# Setting the mean nearest-neighbour distance of Cs2O (R-3m) by thickness of a film with (11-20) faces

For Cs2O (R-3m), the thickness of a film with (11-20) faces is varied until the mean nearest-neighbour distance equals 2.653 Å within 0.002 Å. Each run is an r2SCAN calculation in VASP 6.6.1. The accessible settings are limited to 4.1, 6.2, 8.3 and 10.3 Å.

The search starts at 8.3 Å, which gives 2.671 Å. This is above the target. One run does not show which direction to go, so a second run is made at 10.3 Å. It gives 2.710 Å. The result moved away from the target, so the search reverses to 4.1 Å, which gives 2.652 Å. The result meets the target of 2.653 Å within tolerance. The search ends after three runs.